### NbVN2 (Imm2): adjusting thickness of a film with (100) faces to reach a target density of states near the Fermi level

At which thickness of a film with (100) faces does the density of states near the Fermi level of NbVN2 (Imm2) reach 0.50 states/eV per atom, within 0.02 states/eV per atom? We answer this with PBEsol calculations in Quantum ESPRESSO. The settings available for the runs are 4.3, 5.7, 7.1 and 8.5 Å, and no others.

The search opens with a run at 7.1 Å, which gives 0.38 states/eV per atom. That is too low. One run does not show which way to go, so a second run follows at 5.7 Å. It gives 0.49 states/eV per atom. The value lies within the tolerance of the target, so no further runs are needed.